Suppose we want the lattice parameter a of GaAlP2 (P-4m2) to be 3.8002 Å, give or take 0.0030 Å. What pressure is needed? Calculations with PBEsol, using ABINIT 10.8.3, will tell us. You cannot pick any setting you like, though. A run can be carried out at 0, 1.5, 3 and 4.5 GPa only.

Our first calculation is at 0 GPa. The result is 3.8591 Å. So far the value is too high. Since pressure usually shortens the lattice parameters, the next setting to try is 3 GPa, which gives 3.8174 Å. The last two runs define a straight line, which crosses the target near 4.2 GPa. The closest setting on offer is 4.5 GPa. It gives 3.7986 Å. This is within the tolerance, so the search ends here.